## A survey of crystals that contain tantalum in pursuit of a target transverse speed of sound

Which of 12 crystals that contain tantalum has a transverse speed of sound of 2.3 km/s, within 0.1 km/s? The transverse speed of sound is calculated with PET-OMAD-S in UPET, one candidate at a time. The following table gives the mean nearest-neighbour distance for every candidate, taken from earlier calculations.

| candidate | structure | mean nearest-neighbour distance (Å) |
|---|---|---|
| TaNb2C3 | I4/mmm | 2.210 |
| TaNbP2 | R-3m | 2.509 |
| TiTaNbAl5 | P4/mmm | 2.773 |
| TaNbCN | Cm | 2.221 |
| TaNbP2 | Pc | 2.512 |
| Ta3VN4 | P-6m2 | 2.166 |
| Ta2Nb3As5 | R-3m | 2.575 |
| Ta3NbC4 | Pm-3m | 2.221 |
| ZrTaAl2 | P4/mmm | 2.899 |
| K2TaVO6 | Fm-3m | 2.070 |
| TaNbW2C2N2 | Pm | 2.194 |
| TaAgW3 | Cm | 2.695 |

The choice of candidates is guided by a trend seen in earlier results for crystals that contain tantalum, in which a larger mean nearest-neighbour distance is mostly accompanied by a lower transverse speed of sound. The first calculation, for TaNbP2 (R-3m), yields 2.5 km/s. Since the value is too high, the next candidate should have a larger mean nearest-neighbour distance. Ta2Nb3As5, with 2.575 Å, gives 2.2 km/s. This crystal fulfils the requirement, and no further candidates need to be examined.